# Searching crystals of space group Cmmm that contain oxygen for a target maximum zone-centre phonon frequency without LO shift

Task: find which of 15 crystals of space group Cmmm that contain oxygen has a maximum zone-centre phonon frequency without LO shift of 932.70 cm⁻¹ within 20.00 cm⁻¹, calculating the maximum zone-centre phonon frequency without LO shift with r2SCAN in VASP for one candidate at a time.

Known volumes per atom of the candidates, from earlier calculations:

```
candidate  volume per atom (Å³)
Si2SnPbO8                10.301
AlWO4                     9.938
HfGeO4                   10.924
La4TeSO4                 21.184
InMoO4                   12.086
ScNbO4                   11.915
Bi4TeSO4                 19.185
Si3SnO8                   8.810
InWO4                    12.121
Hf3TiO8                  10.299
TaAlO4                   10.331
HfSi2SnO8                 9.982
GeSn3O8                  11.380
ZrSiO4                   10.300
Si3GeO8                   8.168
```

Among crystals of space group Cmmm that contain oxygen, a larger volume per atom has mostly gone with a lower maximum zone-centre phonon frequency without LO shift in earlier results, and the choice follows this.

Start with InWO4: 817.50 cm⁻¹.

The result is too low. Si3SnO8, with the smaller volume per atom of 8.810 Å³, follows and gives 925.05 cm⁻¹.

So this crystal is the one sought.